**Search over pressure for the target change in volume per atom of HfSi (NiAs type)**

For HfSi (NiAs type), we vary the pressure and calculate the change in volume per atom with PBE in VASP 6.6.1 until it meets -4.147 %, within 0.200 %. We can run calculations only at 1.5, 3, 4.5 and 6 GPa.

The search begins at 4.5 GPa, with a result of -3.752 %. To find the direction after a result above the target, we run at 1.5 GPa and obtain -1.324 %. The direction of the last step is wrong. A run on the other side, at 6 GPa, yields -4.871 %. Both neighbouring settings, 4.5 GPa and 6 GPa, miss the tolerance, although their results lie on either side of the target of -4.147 %. Of the two, 4.5 GPa is closer, with -3.752 %. A linear estimate puts the target at about 5.0 GPa.